# Crystals of space group R-3m: locating a target effective hole mass

The target is an effective hole mass of 4.76 mₑ, within 0.10 mₑ, among 12 crystals of space group R-3m. Each candidate is calculated in turn with PBE, using FLEUR MaX-R8.1. The geometries used here come from an earlier relaxation with PBEsol.

From earlier calculations, the band gap of every candidate is already known:

| candidate | band gap (eV) |
|---|---|
| CaPbTe2 | 1.5 |
| RbYS2 | 2.3 |
| Ag2HCl | 0.3 |
| NaCrS2 | 1.0 |
| Y2Al5InN8 | 0.8 |
| MgGeN2 | 2.5 |
| LiCoO2 | 1.1 |
| SrPbF4 | 4.6 |
| Cu3AgO2 | 0.7 |
| BaSnS2 | 1.3 |
| YSc2Al2N5 | 0.4 |
| CaZnO2 | 2.9 |

In earlier results for crystals of space group R-3m, crystals whose band gap is larger mostly had a larger effective hole mass. The search follows this rule within the family.

LiCoO2 comes first. Its effective hole mass is 3.93 mₑ.

With the result too low, CaPbTe2 is chosen for its larger band gap of 1.5 eV. It returns 0.25 mₑ.

CaPbTe2 does not follow the rule of thumb: its result lies further from the target. The band gap is only part of the picture. With the result too low, SrPbF4 is chosen for its larger band gap of 4.6 eV. It returns 4.79 mₑ.

With this result, the crystal sought has been found, and the search stops after three runs.